Finding the pressure at which Au (fcc) reaches a target change in volume per atom

Goal: find the pressure that gives Au (fcc) a change in volume per atom of -2.337 %, to within 0.100 %. Method: PBEsol in VASP. Only 1.5, 3, 4.5 and 6 GPa can be used as settings.

The first run is at 1.5 GPa. It gives -0.827 %. The first run used the setting at one end of the range, and its value came out too high. Only settings on one side remain, so 4.5 GPa is next. It gives -2.354 %. The result lies within the tolerance, so the search is over. For exactly -2.337 %, interpolation gives a setting of about 4.47 GPa.